### Adjusting biaxial strain in the (11-20) plane to reach a target density in HfTiN2 (P-6m2)

At which biaxial strain in the (11-20) plane does HfTiN2 (P-6m2) have a density of 10.17 g/cm³, to within 0.02 g/cm³? Calculations with PBEsol in Quantum ESPRESSO are used to answer this. We can run the calculations at -3, -2, -1 and 0 %, and at no other settings.

Starting at -2 %, the calculation gives 10.48 g/cm³. Our value at this stage is too high, and stretching a crystal usually lowers its density. The next setting is therefore -1 %, with a result of 10.32 g/cm³. Following a linear estimate from the last two results, the target lies near -0.1 %, so the next run is at 0 %. It gives 10.17 g/cm³. The search is complete after three runs, since the value meets the tolerance.